At which strain along [110] under uniaxial stress does the volume per atom of InCuSe2 (I-42d) reach 24.19 Å³, within 0.01 Å³? We answer this with PBEsol calculations in VASP 6.6.1. Runs are possible only at 0, +0.8, +1.6 and +2.4 %.

The first run, at 0 %, gives 24.13 Å³. The current result is too low. It is known that stretching a crystal usually gives it more volume. This points to +1.6 %, which gives 24.25 Å³. From a straight line through the last two points, the target lies at about +0.80 %. The run at +0.8 % gives 24.19 Å³. The target is met within the tolerance, and the search is complete.

Runs, in the order they were made:

```
strain (%)	volume per atom (Å³)
0	24.13
1.6	24.25
0.8	24.19
```